Searching crystals of two elements for a wanted maximum zone-centre phonon frequency without LO shift

Task: among 14 crystals of two elements, find one with a maximum zone-centre phonon frequency without LO shift of 338.02 cm⁻¹, within 10.00 cm⁻¹. Each candidate is calculated separately with PET-MAD-S 1.6 in UPET 0.3.1. Before starting, look at the volume per atom of the candidates, which earlier calculations provide:

```
candidate    structure  volume per atom (Å³)
Al7Tl             R-3m                17.952
ZnAl           WC type                15.500
TiGa3           I4/mmm                15.444
YSn3        Cu3Au type                25.945
CdPd2      cubic Laves                17.155
CdSb4           P2_1/c                32.682
SrSn3       Cu3Au type                28.573
Ge7C              Amm2                20.967
Nb3N2             R-3m                12.568
ThCd3         P6_3/mmc                24.709
Ge7Pb             Pmm2                25.173
Al5Cu           I4/mcm                15.947
V2Al            I4/mmm                14.068
Mg2Cu5          I4/mmm                13.533
```

To pick the next candidate, we use a trend seen in earlier results for crystals of two elements: a larger volume per atom mostly comes with a lower maximum zone-centre phonon frequency without LO shift. Starting with TiGa3, the result is 265.48 cm⁻¹. That is too low, so the next candidate should have a smaller volume per atom: Nb3N2, with 12.568 Å³. It gives 483.97 cm⁻¹. From a linear estimate based on the last two results, the target lies near a volume per atom of 14.489 Å³. We take V2Al (14.068 Å³) and get 340.52 cm⁻¹. Since the result lies within the tolerance, the search is over and this crystal is the one sought.